Finding the biaxial strain in the (001) plane that gives K2SiPbTe4 (C2/m) a chosen density

We want the biaxial strain in the (001) plane at which K2SiPbTe4 (C2/m) has a density of 4.95 g/cm³, give or take 0.01 g/cm³, and find it with MACE-MPA-0 in MACE. The runs are restricted to -1.5, -0.75, 0, +0.75 and +1.5 %. No other settings can be used.

The search begins with a run at −1.5 %, giving 5.13 g/cm³. The value so far is too high. Since stretching a crystal usually lowers its density, the next run moves to −0.75 %, which gives 5.07 g/cm³.

Drawing a straight line through the last two results puts the target at roughly +0.75 %. We therefore run at +0.75 %, the closest setting available, and get 4.97 g/cm³. That was a move in the right direction, though not far enough, so we go on to +1.5 %, which gives 4.92 g/cm³. No setting meets the tolerance. The target of 4.95 g/cm³ lies between the results for +0.75 % and +1.5 %, which are neighbours among the available settings, but neither is close enough. The nearer of the two is +0.75 %, at 4.97 g/cm³. A straight line between the two results reaches the target at about +1.05 %.

For reference, all runs are set out here in chronological order.

```
strain (%),density (g/cm³)
-1.5,5.13
-0.75,5.07
0.75,4.97
1.5,4.92
```